Finding a crystal with a wanted mean nearest-neighbour distance among crystals of three elements

We want to find, among 13 crystals of three elements, one with a mean nearest-neighbour distance of 2.3297 Å give or take 0.0300 Å. Each candidate is calculated in turn using VASP with AM05. To guide the choice, here is the known mean atomic mass of each candidate.

| candidate | mean atomic mass (u) |
|---|---|
| Sn3Te2S (I4/mmm) | 107.23 |
| MgAgSb (half-Heusler) | 84.64 |
| TiTaW2 (P4mm) | 149.12 |
| W2Mo4Si3 (C2) | 92.86 |
| VCu3S4 (P-43m) | 46.23 |
| MgCd4O5 (R3m) | 55.39 |
| BaZrO3 (I4/mcm) | 55.31 |
| Nb2AlC (P6_3/mmc) | 56.20 |
| MgZnO2 (P3m1) | 30.42 |
| HgCdTe2 (P-4m2) | 142.05 |
| Ge6SnPb (P3m1) | 95.21 |
| TiSiC2 (R3m) | 24.99 |
| In2HgTe4 (I-42m) | 134.38 |

Previous results for crystals of three elements show mean nearest-neighbour distance mostly increasing with mean atomic mass, so the candidates are chosen with that in mind.

1. The first candidate is Ge6SnPb, and its mean nearest-neighbour distance comes out at 2.5446 Å.
2. The result is above the target. Next is Nb2AlC, whose mean atomic mass is lower at 56.20 u, and it comes out at 2.3450 Å.

This is the crystal we were looking for, and the search ends here.